This search fixes the biaxial strain in the (0001) plane for which LiCuS (P6_3/mmc) reaches a mean nearest-neighbour distance of 2.4594 Å, give or take 0.0030 Å. Calculations: PBE, VASP. The setup allows runs at 0, +1, +2 and +3 % and at no other settings.

We start at 0 % and get 2.4399 Å. So far the value is too low, and stretching a crystal usually moves its atoms apart. This points to +1 % as the next setting. It gives 2.4575 Å. This is within the tolerance, so the search stops here.